Setting the density of ThSi (P6_3/mmc): a search over strain along [0001] under uniaxial stress

Calculations with PET-OMat-S in UPET 0.3.1 determine the strain along [0001] under uniaxial stress at which ThSi (P6_3/mmc) has a density of 6.32 g/cm³, to within 0.01 g/cm³. The available settings are limited to -3, -1.5, 0, +1.5 and +3 %.

The first run, at 0 %, gives 6.46 g/cm³.

The result so far is too high, and stretching a crystal usually lowers its density. This points to +3 %, which gives 6.31 g/cm³. The target is 6.32 g/cm³, and this result is within tolerance. The search ends after two runs.